Hunting for a particular minimum direct gap among crystals that contain oxygen

Among 11 crystals that contain oxygen, is there one whose minimum direct gap comes to 2.18 eV, within 0.10 eV? The minimum direct gap of each candidate is worked out in turn, using LDA in FLEUR. Each structure had first been relaxed with HSE06, a separate method from that used for the calculations themselves. For every candidate, the mean atomic mass is known in advance:

| candidate | mean atomic mass (u) |
|---|---|
| Li3NbO4 (I-43m) | 22 |
| La2MgSiO6 (R-3) | 43 |
| LaBiO4 (C2/c) | 69 |
| BaSrScBiO6 (R3) | 57 |
| HfTiO4 (I-4m2) | 48 |
| SrSnO3 (Imma) | 51 |
| BaPb3O4 (I4mm) | 103 |
| SrTiO3 (cubic perovskite) | 37 |
| ZrO2 (P4_2/nmc) | 41 |
| BeO (P4_2/mnm) | 13 |
| YAsO3 (R3m) | 42 |

Earlier results for crystals that contain oxygen show that those with a higher mean atomic mass mostly have a smaller minimum direct gap, which helps to guide the choice.

1. The first candidate is BeO, with a minimum direct gap of 7.24 eV.
2. Too high, so we turn to a higher mean atomic mass, choosing LaBiO4 (69 u), which gives 1.20 eV.
3. Joining the last two results with a straight line gives a mean atomic mass of about 60 u for the target, and among the remaining crystals BaSrScBiO6 (57 u) lies nearest. Its result is 2.13 eV.

That settles it: this is the crystal that meets the target of 2.18 eV.